Which of the crystals that contain silver has the wanted elastic constant C13

Here we look for a crystal among 10 crystals that contain silver with an elastic constant C13 of 106.0 GPa, within 2.0 GPa, calculating the elastic constant C13 with MACE-MPA-0 in MACE 0.3.16 candidate by candidate.

Earlier calculations already give the formation energy for every candidate, as listed here.

```
candidate            formation energy (eV/atom)
TiCuAgRu (P4mm)                         −0.0899
ScAgS2 (I-42d)                          −1.1077
Al3Ag (P4/mmm)                          −0.0161
NaAg7O4 (R-3m)                          −0.3330
CuAgPtIr (P3m1)                          0.1488
InAgSO (R3m)                            −0.6081
La2TlCdAg4 (P4/mmm)                     −0.2913
NaAgIBr (R3m)                           −0.9581
Ti3CuAgP6TeO24 (R3)                     −2.3350
AlCo2Ag (P-6m2)                          0.0751
```

The choice here is guided by earlier results for crystals that contain silver, where a higher formation energy has mostly come with a higher elastic constant C13.

Starting with TiCuAgRu, the calculation gives 90.2 GPa. Since the result is below the target, a crystal with a higher formation energy comes next. AlCo2Ag, at 0.0751 eV/atom, gives 78.4 GPa. With AlCo2Ag, the result went the wrong way. The formation energy alone does not decide the outcome, and the search carries on. To bring the value up, a crystal with a higher formation energy is needed. CuAgPtIr, with a formation energy of 0.1488 eV/atom, gives 105.6 GPa. This is the crystal that was being looked for, so the search ends here.